Goal: among 10 crystals that contain gallium, find one with a minimum direct gap of 2.796 eV, within 0.100 eV. Minimum direct gap is calculated one candidate at a time with HSE06 in the unnamed plane-wave code. Earlier calculations supply volume per atom for all candidates, listed below.

```
candidate    structure  volume per atom (Å³)
Ga2O3             Pbcn                  9.36
GaInAg2S4          I-4                 23.27
Ga2TeSeS            Cc                 27.88
Ba2TaGaO6        Fm-3m                 13.03
Ga4CN2O          I-42m                 11.76
AlGaIn2Te4       I-42m                 30.85
Ba2GaIn3O8          P3                 18.53
LiGa3As2Se2      P-4m2                 23.13
GaCdSbSe           R3m                 28.98
Ga3CuP2S2        P-4m2                 19.70
```

Earlier results for crystals that contain gallium show that a larger volume per atom mostly comes with a smaller minimum direct gap. This guides the choice of candidate.

Starting point Ba2TaGaO6, result 5.577 eV. The result is above target, so Ga2TeSeS, with a larger volume per atom of 27.88 Å³, is next. It gives 2.832 eV. This crystal meets the target within tolerance. The search stops here.